We want the density of FeSb (Cmcm) to be 8.680 g/cm³, within 0.010 g/cm³. The question is which biaxial strain in the (001) plane gives this. Calculations with SevenNet-l3i5 in SevenNet 0.13.0 answer it. A calculation is possible at -2.4, -1.6, -0.8 and 0 %, but at no other setting.

At 0 %, the first calculation gives 8.436 g/cm³.

The value so far is too low. We know that stretching a crystal usually lowers its density. So the next setting is -1.6 %, on the side this points to. It gives 8.610 g/cm³.

Fit a straight line to the last two points. The target falls at about -2.24 %. So the next run is at -2.4 %. It gives 8.687 g/cm³.

The target of 8.680 g/cm³ is reached within the tolerance. The search ends after three runs.

The next table sums up every run described above. The order is the order of the runs.

| strain (%) | density (g/cm³) |
|---|---|
| 0 | 8.436 |
| -1.6 | 8.610 |
| -2.4 | 8.687 |